Among 14 crystals of space group Pm-3m, one with a linear thermal expansion coefficient at 300 K of 6.05 ×10⁻⁶/K (tolerance 0.90 ×10⁻⁶/K) is sought. The linear thermal expansion coefficient at 300 K is calculated candidate by candidate using PET-OMAD-S in UPET.

Each candidate's Debye temperature is already known from earlier work and is given in the table below.

| candidate | elastic Debye temperature (K) |
|---|---|
| Ba3SrF8 | 280 |
| Sr3CaF8 | 401 |
| SrCa3S4 | 410 |
| SrCa3O4 | 578 |
| Ni3PtSi8 | 345 |
| SrCa3Se4 | 305 |
| LuTi3N4 | 697 |
| BaPb3F8 | 214 |
| K4BrCl3 | 213 |
| Y4AsP3 | 382 |
| CaCd3O4 | 404 |
| Na8SeS3 | 316 |
| ZrTi3N4 | 760 |
| Sc4As3P | 413 |

Earlier results for crystals of space group Pm-3m show that those with a higher Debye temperature mostly have a smaller linear thermal expansion coefficient at 300 K, which guides the choice of candidate.

SrCa3Se4 is tried first and gives 16.09 ×10⁻⁶/K. The value is above the target. The next candidate has a higher Debye temperature: Sc4As3P, at 413 K, which gives 9.65 ×10⁻⁶/K. Too high, so SrCa3O4 is chosen next for its higher Debye temperature of 578 K. Its result is 13.41 ×10⁻⁶/K. Contrary to the rule of thumb, SrCa3O4 takes the value further from the target. Evidently the Debye temperature is not the only factor. As the result is too high, the search moves to a higher Debye temperature, choosing LuTi3N4 (697 K). This gives 5.64 ×10⁻⁶/K. With this result the crystal sought has been found, and the search ends.